The target is a lattice parameter a of 3.0458 Å for NiRuSi2 (Pmn2_1), with a tolerance of 0.0007 Å. We vary the share of Si replaced by Al and compute each setting with PBE in VASP 6.6.1. We restrict the calculations to the settings 0, 6.25, 12.5 and 25 %, since the setup admits no others.

We begin with a run at 25 %. It gives 3.0346 Å. The value from the first run is too low. That run used an extreme setting, so the search moves to the one side left open and tries 6.25 %. The result is 3.0455 Å. That meets the tolerance, so no further run is needed.